### Finding the share of Ga replaced by In for a target density in GaAs (zinc blende)

This search concerns GaAs (zinc blende) and its density. The target is 5.46 g/cm³, with a tolerance of 0.01 g/cm³. The setting to vary is the share of Ga replaced by In, and the runs use PET-OMAD-S in UPET 0.3.1. The only settings that can be computed are 0, 25, 50, 75 and 100 %.

The first setting tried is 25 %. The calculation gives 5.38 g/cm³. The first value lies below the target. One run cannot tell which way to move. A second run at 50 % gives 5.46 g/cm³. That meets the target of 5.46 g/cm³. No further runs are needed.